The density of LaZn (CsCl type) depends on the pressure. We look for the setting that gives 7.041 g/cm³, within 0.030 g/cm³. Each run uses PBEsol in Quantum ESPRESSO. The runs exist for 0, 2, 4 and 6 GPa, and for no other settings.

We begin with 0 GPa. This gives 6.758 g/cm³.

Physics points the way here: pressure raises the density. With the value too low, we pick 4 GPa. The result is 7.238 g/cm³.

A straight line through the last two runs reaches the target at about 2.4 GPa. The nearest available setting is 2 GPa. It gives 7.021 g/cm³.

This meets the target of 7.041 g/cm³. The search ends.